Using VASP with PBEsol, we search for the share of Se replaced by S at which the lattice parameter a of Bi2Se3 (Pnma) comes to 11.20 Å within 0.03 Å. The choice is restricted to the settings 0, 33.3, 66.7, 83.3 and 100 %, since runs are possible at these values only.

The first run, at 83.3 %, gives 11.30 Å. The result lies above the target. To learn which way to go, we add a run at 100 %, which gives 11.19 Å. With the result inside the tolerance around the target of 11.20 Å, the search is complete. Between the runs, an interpolation suggests that 11.20 Å is reached exactly at about 98.5 %.